### How we picked a crystal by its bulk modulus from crystals that contain strontium

Among 11 crystals that contain strontium, we looked for a crystal whose bulk modulus came to 42 GPa, to within 6 GPa, running PET-OMat-S in UPET for one candidate at a time.

From earlier calculations we already had the mean nearest-neighbour distance of each candidate, listed below.

```
candidate,structure,mean nearest-neighbour distance (Å)
Sr3As2,R-3c,3.0944
SrTaSeO2,P4/mmm,2.3353
KSrAl2Au2,Cm,2.8149
Sr4Pb3,I-43d,3.4480
SrNbO3,cubic perovskite,2.2140
SrZrPd2As2,R3m,2.6709
SrMgO2,Pnma,2.1813
Sr2TiNbO6,P4/mmm,2.1509
SrYFe2O5,P4/mmm,2.1265
SrSnO3,cubic perovskite,2.2264
SrMgZnN2,P2/m,2.2479
```

Earlier work on crystals that contain strontium had shown that a larger mean nearest-neighbour distance mostly meant a lower bulk modulus, so we chose accordingly. Our first calculation was for SrTaSeO2 and gave a bulk modulus of 115 GPa. It was too high, so we went for a crystal with a larger mean nearest-neighbour distance. That was Sr3As2, at 3.0944 Å, and it came out at 30 GPa. The value was too low. Next came KSrAl2Au2, a crystal with a smaller mean nearest-neighbour distance (2.8149 Å), and it gave 39 GPa. That matched the target of 42 GPa, and the search ended after three runs.